The aim here is to find the biaxial strain in the (0001) plane at which Li3SbS3 (R-3) attains an effective hole mass of 0.85 mₑ, to within 0.01 mₑ. The effective hole mass is computed with LDA in GPAW 26.7.0. Before these calculations, the crystal structures had been relaxed with r2SCAN. It should be kept in mind that the calculations were restricted to -2, -1, 0, +1 and +2 %.

The search opens with a run at 0 %, which gives 0.88 mₑ. The value lies above the target. Since one run alone cannot show the direction, we try -2 % next and obtain 0.81 mₑ. A linear estimate from the last two results places the target near -0.9 %. We therefore run at -1 %, the closest available setting, and obtain 0.85 mₑ. That result is close enough to the target, so no further runs are needed. In total the search took three runs.

Taken together, the runs described above are shown in the table that follows, in the order they were completed.

```
strain (%)  hole mass (mₑ)
0                     0.88
-2                    0.81
-1                    0.85
```